This search runs through 10 crystals of space group P-4m2 to find a minimum direct gap of 2.85 eV, allowing 0.09 eV. Calculations with LDA in FLEUR MaX-R8.1 are done for one crystal at a time. The structures used here are those obtained by relaxation with PBE. For all candidates, the mean atomic mass is known in advance. The values are as follows.

| candidate | mean atomic mass (u) |
|---|---|
| InAlN2 | 42 |
| NbAlO4 | 31 |
| GaAlSb2 | 85 |
| ScAlN2 | 25 |
| MgZnO2 | 30 |
| HfSnO4 | 60 |
| Si3Ge | 39 |
| MgHgS2 | 72 |
| ZrHfO4 | 56 |
| GaAlAs2 | 62 |

Previous results for crystals of space group P-4m2 relate the two properties. Those with a higher mean atomic mass mostly have a smaller minimum direct gap, and this directs the choice.

The first candidate is GaAlAs2. Its minimum direct gap comes out as 0.65 eV. This is too low, so a crystal with a lower mean atomic mass is next: ScAlN2, with 25 u. It gives 2.80 eV. This is the crystal sought. The search ends after two runs.